**Choosing the biaxial strain in the (0001) plane that gives Zn2SeS (P3m1) a target mean nearest-neighbour distance**

We want the biaxial strain in the (0001) plane that brings the mean nearest-neighbour distance of Zn2SeS (P3m1) to 2.3445 Å, with a tolerance of 0.0020 Å. To find it, we run calculations with PBEsol in GPAW at several settings. The available settings are limited to -3.6, -2.4, -1.2 and 0 %.

At 0 %, the first calculation gives 2.3573 Å. The value so far is too high. Since stretching a crystal usually moves its atoms apart, the next setting should be -2.4 %. It gives 2.3391 Å.

The last two runs define a straight line that meets the target at around -1.7 %. At -1.2 %, the closest setting, we get 2.3481 Å. Here the search runs out of settings. Between the neighbours -2.4 % and -1.2 % the result passes through 2.3445 Å, but neither lands within the tolerance. We report -1.2 % as the closest, with 2.3481 Å, and note that a straight line between the two results meets the target at about -1.7 %.